# Which of the crystals that contain silicon has the desired bulk modulus?

Calculations with PET-OMAD-S in UPET 0.3.1 are used to identify which of 13 crystals that contain silicon reaches a bulk modulus of 60 GPa, within 6 GPa. The candidates are treated one at a time. Each candidate's formation energy is known from earlier work of this kind and is shown in the following table.

| candidate | structure | formation energy (eV/atom) |
|---|---|---|
| Ti3WSi8 | Amm2 | -0.529 |
| WSiGe | Cmmm | -0.211 |
| ZrMoSi4 | Cmme | -0.507 |
| Si2Ge4SnPb | P3m1 | 0.169 |
| Si5Ge6Pb | C2 | 0.086 |
| Si2SnC | Cm | 0.424 |
| Si3Ge5Sn2 | Cm | 0.056 |
| VWMo2Si8 | I-4m2 | -0.548 |
| TaWSi2Ge2 | Cm | -0.294 |
| Ti3TaSi2Ge2 | Pmmm | -0.476 |
| ZrNb3Si4 | Pmm2 | -0.468 |
| W3MoSi8 | P2/m | -0.484 |
| SiGe2Sn3 | Imm2 | 0.088 |

Among crystals that contain silicon, previous calculations indicate that a higher formation energy usually goes with a lower bulk modulus. This trend informs which candidate to examine next.

1. Calculated first, ZrNb3Si4 has a bulk modulus of 151 GPa.
2. The result exceeds the target, and the search turns to a higher formation energy. The choice is Si3Ge5Sn2, at 0.056 eV/atom, which yields 63 GPa.

That matches the target of 60 GPa, so this crystal is the one being looked for.